## Matching a required mean nearest-neighbour distance within a set of crystals that contain niobium

The objective was a mean nearest-neighbour distance of 2.0082 Å, within 0.0300 Å, from one of 12 crystals that contain niobium. Candidates were calculated one after another in SevenNet with SevenNet-l3i5. The mean atomic mass was known for each candidate in advance:

| candidate | structure | mean atomic mass (u) |
|---|---|---|
| Ta2NbSi6 | C222 | 69.26 |
| Nb3AlPtW3 | R3 | 131.54 |
| Ta2Nb2CN3 | Cm | 75.22 |
| TaNb2P2C | Cm | 73.45 |
| Nb5P6 | P6_3/mcm | 59.12 |
| NbPO4 | Cmmm | 31.31 |
| NbP2O6 | Pbca | 27.87 |
| KLiTaNbO6 | C2 | 41.59 |
| BaSrTiNbO6 | F-43m | 46.17 |
| HfNbPb2O6 | R3m | 78.18 |
| TaNbVC3 | P3m1 | 60.14 |
| NbW2Mo2 | Cm | 130.50 |

Among crystals that contain niobium, earlier data showed mean atomic mass and mean nearest-neighbour distance mostly rising together: a higher mean atomic mass usually meant a larger mean nearest-neighbour distance. Candidates were picked accordingly.

1. The initial candidate, BaSrTiNbO6, yielded a mean nearest-neighbour distance of 2.1868 Å.
2. Since the value exceeded the target, NbP2O6 was chosen for its lower mean atomic mass of 27.87 u. The result was 1.7151 Å.
3. A straight-line estimate through the two latest results pointed to a mean atomic mass near 39.24 u. Among the candidates left, KLiTaNbO6 (41.59 u) was closest. Its result was 2.0570 Å.
4. A straight line through the last two results put the target at a mean atomic mass of about 39.63 u. Of the remaining candidates, NbPO4 came nearest (31.31 u) and gave 1.7791 Å.

The search was closed after four runs with no crystal found. The guiding rule and the results placed the required mean atomic mass between 31.31 u and 41.59 u. No remaining candidate had a mean atomic mass in that interval. The nearest value recorded was 2.0570 Å, for KLiTaNbO6.